**Selection of a crystal with a required elastic constant C11 from crystals of three elements**

Which of 9 crystals of three elements has an elastic constant C11 of 60.4 GPa, to within 4.0 GPa? Candidates are calculated one after another with r2SCAN+D3(BJ) in GPAW 26.7.0. Earlier calculations provide the mean nearest-neighbour distance for every candidate, as given in the following table.

| candidate | mean nearest-neighbour distance (Å) |
|---|---|
| CsPbBr3 (cubic perovskite) | 3.191 |
| CsPbCl3 (cubic perovskite) | 3.048 |
| LiInS2 (I-42d) | 2.430 |
| CsPbI3 (cubic perovskite) | 3.404 |
| TaPtSe4 (P-3m1) | 2.550 |
| NaSnP (P6_3mc) | 2.708 |
| Zn2SeS (P-4m2) | 2.356 |
| HfSnS4 (P3m1) | 2.554 |
| LiInTe2 (I-42d) | 2.751 |

Among crystals of three elements, earlier results indicate that a larger mean nearest-neighbour distance mostly goes with a lower elastic constant C11. The choice of candidates follows this trend.

For the first candidate, TaPtSe4, the calculation yields 142.7 GPa. Too high, so CsPbBr3 is tried next, with a larger mean nearest-neighbour distance of 3.191 Å. Its result is 53.2 GPa. From the last two results, a linear estimate suggests a mean nearest-neighbour distance of about 3.139 Å. The nearest candidate still available is CsPbCl3, with a mean nearest-neighbour distance of 3.048 Å. It returns 62.0 GPa. After three runs, CsPbCl3 is found to meet the 60.4 GPa target, with a calculated value of 62.0 GPa.